## H2C7S6 (P-1): the pressure at which a target band gap is reached

Sought is the pressure at which H2C7S6 (P-1) has a band gap of 0.581 eV (within 0.020 eV). Calculations with PBEsol+D3(BJ) in VASP 6.6.1 are used for this. All structures had been relaxed beforehand, with r2SCAN+D3(BJ). Only the settings 0, 2, 4 and 6 GPa can be used for the runs.

A starting run at 2 GPa yields 0.726 eV.

Too high a value is found, but one run does not show the direction. A second run at 4 GPa gives 0.593 eV.

This result is accepted, as it falls within the tolerance of the target. The search required two runs.